We looked for the pressure at which the lattice parameter b of B4AsP2N (Amm2) comes to 6.23 Å, allowing a tolerance of 0.01 Å. Each run used PET-OMat-S in UPET 0.3.1. Bear in mind that we can only look at 0, 4, 8 and 12 GPa, since those are the settings for which runs can be done here.

A first calculation at 0 GPa yields 6.28 Å.
The value so far is too high. Since pressure usually shortens the lattice parameters, the next setting to try is 4 GPa, which gives 6.23 Å.
This is within the tolerance of the target, so the search stops here after two runs.